At which thickness of a film with (001) faces does the ionisation energy of SiO2 (P4_12_12) reach 8.080 eV, to within 0.004 eV? Calculations with PBEsol in VASP answer the question. The available runs cover 5.3, 7, 8.8 and 10.6 Å and nothing in between.

Starting from 7 Å, the calculation gives 8.065 eV. That is too low, and a single run does not show which way to go, so a second run follows at 5.3 Å. It gives 7.597 eV. The value moved away from the target. We turn around and try 8.8 Å, which gives 8.069 eV. The direction was right, but the step was too short. A run at 10.6 Å, further along, yields 8.080 eV. With the target reached within the tolerance, no further runs are needed. In total the search took four runs.

Listed below, in order of execution, are the runs that the text has just walked through.

| thickness (Å) | ionisation energy (eV) |
|---|---|
| 7 | 8.065 |
| 5.3 | 7.597 |
| 8.8 | 8.069 |
| 10.6 | 8.080 |